Reaching a wanted transverse strain in ScTaO4 (I-4m2): a scan of the strain along [100] under uniaxial stress

Calculations with r2SCAN in VASP 6.6.1 are used to find the strain along [100] under uniaxial stress at which ScTaO4 (I-4m2) has a transverse strain of 0.47 %, to within 0.10 %. At settings other than -3, -1.5, +1.5 and +3 %, no runs could be done.

Starting at +3 % gives a value of −0.88 %.

Up to this point the value was too low. It is known that a crystal that is stretched in one direction usually shrinks across it, so the search moved to −1.5 % and obtained 0.53 %.

This meets the target within the tolerance, which ended the search.

An interpolation between the runs gives about −1.31 % as the setting for exactly 0.47 %.